For TiTaRu2 (P4/mmm), which pressure brings the lattice parameter c to 6.2391 Å, within 0.0030 Å? We calculate it with PBEsol, using VASP 6.6.1. Any run has to use one of 0, 2, 4 and 8 GPa. Settings in between are not available.

Starting from 0 GPa, we obtain 6.2545 Å.

The current value is too high, and pressure usually shortens the lattice parameters. So the next run uses 2 GPa. The result is 6.2400 Å.

That is inside the tolerance. No further runs are needed.